A search among films that contain antimony for a given surface energy

Which of 10 films that contain antimony has a surface energy of 0.9 J/m², within 0.1 J/m²? The surface energy is calculated for one candidate at a time, with SevenNet-l3i5 in SevenNet 0.13.0.

The mean nearest-neighbour distance of every candidate is known from earlier calculations. We list them below.

```json
[
  {"candidate": "AlInSbP(11-20)", "crystal structure": "R3m", "film": "6.5 Å", "mean nearest-neighbour distance (Å)": 2.488},
  {"candidate": "AlGa2Sb2As(11-20)", "crystal structure": "P3m1", "film": "6.4 Å", "mean nearest-neighbour distance (Å)": 2.560},
  {"candidate": "GaAlSb2(11-20)", "crystal structure": "P3m1", "film": "6.6 Å", "mean nearest-neighbour distance (Å)": 2.643},
  {"candidate": "MnNiSb(110)", "crystal structure": "half-Heusler", "film": "6.3 Å", "mean nearest-neighbour distance (Å)": 2.541},
  {"candidate": "PbSb2O6(11-20)", "crystal structure": "P-31m", "film": "8.1 Å", "mean nearest-neighbour distance (Å)": 2.020},
  {"candidate": "In5BiSb4(11-20)", "crystal structure": "R3m", "film": "4.6 Å", "mean nearest-neighbour distance (Å)": 2.849},
  {"candidate": "Ga3SbAs2(010)", "crystal structure": "Imm2", "film": "6.3 Å", "mean nearest-neighbour distance (Å)": 2.514},
  {"candidate": "Ga2SbAs(11-20)", "crystal structure": "R3m", "film": "6.4 Å", "mean nearest-neighbour distance (Å)": 2.508},
  {"candidate": "InSb(110)", "crystal structure": "zinc blende", "film": "9.4 Å", "mean nearest-neighbour distance (Å)": 2.861},
  {"candidate": "CoSbS(001)", "crystal structure": "P2_13", "film": "5.8 Å", "mean nearest-neighbour distance (Å)": 2.321}
]
```

Among films that contain antimony, a larger mean nearest-neighbour distance mostly goes with a lower surface energy. This follows from earlier results and guides the search. The first candidate is AlInSbP(11-20). Its surface energy comes out at 0.5 J/m². Since the value is too low, we move to a smaller mean nearest-neighbour distance. The candidate is PbSb2O6(11-20) (2.020 Å), which gives 0.9 J/m². This crystal meets the target. The search took two runs.